**Target density of states near the Fermi level search across films that contain molybdenum**

Task: among 12 films that contain molybdenum, locate one whose density of states near the Fermi level lies within 0.040 states/eV per atom of 0.203 states/eV per atom. Each candidate gets its own PBEsol calculation in the unnamed plane-wave code.

Earlier calculations give the mean nearest-neighbour distance for each candidate, listed in the table below.

```
candidate          crystal structure                    film  mean nearest-neighbour distance (Å)
MoB4(110)                       Immm                  12.6 Å                                 1.84
NbW2Mo3(100)                    C2/m                   4.7 Å                                 2.60
Ru2Mo(110)                      C2/m                   7.8 Å                                 2.51
TiCoMo(010)                     Ima2                   5.8 Å                                 2.40
MoSiGe(110)                     I4mm                   9.2 Å                                 2.55
Zr2MoN3(10-10)                     –  8 Å, Mo at the surface                                 2.18
NaMoO2(11-20)                   R-3m                   4.2 Å                                 2.10
Ta3WMo2(110)                  P4/mmm                   9.0 Å                                 2.71
TaMoO4(100)                     Cmmm                  13.9 Å                                 1.96
FeMoSi2(100)                    P2_1                  13.9 Å                                 2.34
Ti2ReMoSi2(10-10)                  –  8 Å, Mo at the surface                                 2.48
MoGeC2(11-20)                   P3m1                   6.4 Å                                 1.93
```

Within films that contain molybdenum, earlier results show that a larger mean nearest-neighbour distance mostly means a higher density of states near the Fermi level. The search relies on this rule for these crystals only.

First candidate: Zr2MoN3(10-10). Its density of states near the Fermi level comes out at 0.555 states/eV per atom. The result lies above the target. Next is MoGeC2(11-20), whose mean nearest-neighbour distance is smaller (1.93 Å), and it yields 0.313 states/eV per atom. Above target, so a smaller mean nearest-neighbour distance is next: MoB4(110) (1.84 Å) gives 0.205 states/eV per atom. This crystal is the one the search looks for, so it stops here.